To find the strain along [110] under uniaxial stress at which the volume per atom of BaCaTi2O6 (P4/mmm) comes to 11.90 Å³ within 0.01 Å³, we ran PBEsol calculations in VASP. Only the settings -1, -0.5, 0, +0.5 and +1 % were available for the runs.

The first run, at 0 %, gave 11.94 Å³. Because stretching a crystal usually gives it more volume and the last result was too high, the next setting followed directly: -1 %. Its run gave 11.88 Å³. From a linear estimate through the last two runs, the target lay at about -0.67 %. We ran the nearest available setting, -0.5 %, and got 11.91 Å³. The value was within the tolerance, so we stopped after three runs.